## Solution: the share of Cl replaced by Br needed for a given lattice parameter a of Y2PCl3 (P4/mmm)

At which share of Cl replaced by Br does the lattice parameter a of Y2PCl3 (P4/mmm) reach 5.4720 Å, within 0.0003 Å? Calculations with PBEsol in VASP 6.6.1 answer this. Calculations can only be carried out at the following settings: 0, 33.3, 66.7 and 100 %.

Starting at 66.7 %, we obtain 5.4786 Å. The value is above the target. With only one run, the direction is not yet known, so we try 100 % as well and obtain 5.5918 Å. The direction was wrong, so we go to the other side and run at 33.3 %. The result is 5.4729 Å. We are moving the right way but have not arrived yet, so we continue to 0 %. The result is 5.4714 Å. Since 0 % and 33.3 % are neighbouring settings whose results enclose the target of 5.4720 Å, and neither result falls within the tolerance, no available setting meets the target. We report 0 %, which comes closest with 5.4714 Å. A straight line between the two results puts the target at about 13 %.